Selecting from crystals of four elements by mean nearest-neighbour distance

Which of 14 crystals of four elements has a mean nearest-neighbour distance of 2.699 Å, within 0.030 Å? The mean nearest-neighbour distance is calculated with PBEsol in Quantum ESPRESSO 7.5, one candidate at a time. The candidates and their known mean atomic masses are as follows.

```
candidate     structure  mean atomic mass (u)
SrTi2PbO6          I4mm                 48.65
Au6AsPS6             R3                105.72
Na2NbAsO6           R32                 30.98
CaCu2SnSe4        I-42m                 75.22
MgHg4Te4Se          R3m                141.60
BaSr2Ti3O9       P4/mmm                 40.01
SiSnPbC          Pmn2_1                 91.50
Sr2Ca2Al6O13       Fmm2                 27.19
KTiSeO             Pmm2                 45.48
CsRbBi2F8          P2/m                 65.69
La2ScAlO6            Cm                 44.58
GeSnSeS3           Ima2                 61.08
NaLiNb2O6            R3                 31.17
KCuH2O2              Pm                 22.78
```

Previous results for crystals of four elements suggest a link: a higher mean atomic mass mostly comes with a larger mean nearest-neighbour distance. The choice of candidates follows this.

The first calculation, for La2ScAlO6, gives 2.021 Å.

Too low. The search moves to a higher mean atomic mass and takes Au6AsPS6 (105.72 u). Its result is 2.276 Å.

The result is below the target. A crystal with a higher mean atomic mass is next, MgHg4Te4Se at 141.60 u, and it gives 2.763 Å.

Given the rule of the search and the results of three runs, the wanted mean atomic mass should be between 105.72 u and 141.60 u. No candidate that has not yet been tried has a value in that span, so the search ends without a match. The best result was 2.763 Å, for MgHg4Te4Se.